The volume per atom of Ga3Sb2P (Imm2) was to be brought to 25.854 Å³, within 0.060 Å³, by choosing the biaxial strain in the (010) plane. Each run used MACE-MPA-0 in MACE. Runs were possible only at -3.6, -2.4, -1.2 and 0 %.

Run 1 was made at 0 % and gave 26.331 Å³. It is known that stretching a crystal usually gives it more volume. Because the current value was too high, -2.4 % was chosen next. It gave 25.483 Å³.

A straight line through the two latest runs gave about -1.4 % for the target, so the next run was at -1.2 %, the closest available. It gave 25.895 Å³. This was close enough to 25.854 Å³ to end the search. In total it took three runs.